## Which of the crystals of three elements has the wanted elastic constant C44?

Which of 11 crystals of three elements has an elastic constant C44 of 43.9 GPa, within 3.0 GPa? We calculate the elastic constant C44 with optB88-vdW in VASP 6.6.1, one candidate at a time.

The mean nearest-neighbour distance of each candidate is known from earlier calculations and is listed below.

\begin{tabular}{lrr}
\hline
candidate & structure & mean nearest-neighbour distance (Å) \\
\hline
Sn2TeSe & R-3m & 3.08 \\
Al2CoPt & Heusler & 2.58 \\
Al4PN3 & P-43m & 2.00 \\
TaAlRu2 & Heusler & 2.68 \\
Al2CoNi & Heusler & 2.49 \\
GaBP2 & P-4m2 & 2.13 \\
CuPd2Sn & P4/mmm & 2.80 \\
SrTiO3 & cubic perovskite & 2.13 \\
LiAlAg2 & Heusler & 2.74 \\
Pb2TeSe & R-3m & 3.15 \\
B4PN3 & P-43m & 1.67 \\
\hline
\end{tabular}

We can narrow the search with a trend seen in earlier results for crystals of three elements: those with a larger mean nearest-neighbour distance mostly have a lower elastic constant C44.

1. First, we calculate TaAlRu2. The result is 122.9 GPa.
2. The value lies above the target. We therefore choose a crystal with a larger mean nearest-neighbour distance, namely Pb2TeSe (3.15 Å), which gives 42.5 GPa.

The search ends here, as this crystal matches what we were looking for.